Target: a lattice parameter a of 15.18 Å for Al2Ga4As3P3 (Cm), within 0.03 Å. The share of As replaced by Sb is varied. Runs use MACE-MPA-0 in MACE. Runs are available only at 0, 33.3, 66.7 and 100 %.

The first run is at 100 %. It gives 15.33 Å. The first run sat at an extreme setting and came out too high. That leaves settings on one side only. 33.3 % is next. It gives 14.96 Å. A straight line through the two latest runs meets the target at about 73 %. At 66.7 %, the nearest setting, the run gives 15.18 Å. That is close enough to 15.18 Å. Search done after three runs.